The question to be answered is which of 16 crystals that contain selenium has an elastic constant C33 of 124.34 GPa, within 4.00 GPa. The elastic constant C33 is calculated for one candidate at a time with PET-OMat-S in UPET 0.3.1.

The following values of the volume per atom are available from earlier calculations.

| candidate | structure | volume per atom (Å³) |
|---|---|---|
| CuSnTeSe | R3m | 23.55 |
| Ge2SnTe2Se | P-3m1 | 27.35 |
| InAgSe2 | P4/nmm | 23.27 |
| Mg3Cd3SeS5 | P3m1 | 25.21 |
| KVSe2 | R3m | 24.08 |
| CuGeTeSe | P4/mmm | 21.56 |
| ScAgSe2 | P4/mmm | 21.53 |
| Sc2Ni2SnSe | R3m | 18.24 |
| TiCrSe2 | P-3m1 | 17.94 |
| MgZn4Se4S | R3m | 23.55 |
| CoCuTeSe | R3m | 17.76 |
| MgSnTeSe | R3m | 27.37 |
| MgCd5Se4S2 | P3m1 | 28.13 |
| Cu5SeS4 | R3m | 18.20 |
| ZnPb3Se3S | R3m | 32.79 |
| Al4SeC2S | I-4 | 16.12 |

For crystals that contain selenium, earlier results indicate that the elastic constant C33 is mostly lower where the volume per atom is larger. This trend is used in choosing the next candidate. For CuSnTeSe, taken first, the elastic constant C33 comes out as 88.94 GPa. The value lies below the target. A candidate with a smaller volume per atom is therefore needed, and Sc2Ni2SnSe, with 18.24 Å³, is calculated, giving 173.49 GPa. From a linear estimate based on the last two results, the target should be met at a volume per atom near 21.33 Å³. The closest candidate left is ScAgSe2, with 21.53 Å³, for which 125.21 GPa is obtained. This crystal meets the target within the tolerance, and no further candidates are examined after three runs.